## Finding a crystal with a target band gap among crystals of space group Cmc2_1 that contain oxygen

We want to find which of 11 crystals of space group Cmc2_1 that contain oxygen has a band gap of 5.0 eV, within 0.2 eV. We calculate the band gap for one candidate at a time with AM05 in SIESTA. For every candidate, the mean atomic mass is already known. The table shows these values.

```
candidate  mean atomic mass (u)
MgZn2O3                    33.8
MgCu2O3                    33.2
Ti2N2O                     27.9
MgHg2O3                    78.9
Na2NiO2                    27.3
SiSb2O5                    44.0
MgTi2O5                    25.0
Si2N2O                     20.0
Na2GeO3                    27.8
Li2SiO3                    15.0
Na2SiO3                    20.3
```

To choose the next candidate, I rely on earlier results for crystals of space group Cmc2_1 that contain oxygen: those with a higher mean atomic mass mostly have a smaller band gap. The search opens with MgZn2O3, which gives 1.7 eV. Because the result is too low, we move to a lower mean atomic mass and choose Li2SiO3 (15.0 u). Its result is 5.1 eV. The search stops here, after two runs, because this crystal meets the target closely enough.